# Selection of a crystal with a given Young's modulus from crystals of space group P6_3mc

A Young's modulus of 264.0 GPa, within 8.0 GPa, is looked for among 8 crystals of space group P6_3mc. Candidates are calculated singly with PET-OMat-S in UPET 0.3.1.

Values of volume per atom, known for each candidate from previous calculations, are summarised in the following table.

```
candidate	volume per atom (Å³)
TiCrAlC	12.46
Ga4SbAs3	25.32
AlGaInAs3	25.59
AlGaInN3	12.75
AlGaInP3	22.66
AlGaInSb3	32.25
TaAlMoC	14.05
Cs6ZnSe4	42.51
```

For crystals of space group P6_3mc, earlier results indicate that the Young's modulus is mostly lower when the volume per atom is larger. This trend was applied when selecting candidates. Ga4SbAs3 is calculated first, and its Young's modulus comes out as 83.2 GPa. The result is below the target. TiCrAlC, whose volume per atom is smaller (12.46 Å³), is calculated next, and 259.1 GPa is obtained. This crystal matches the target of 264.0 GPa within the tolerance and is taken as the result of the search.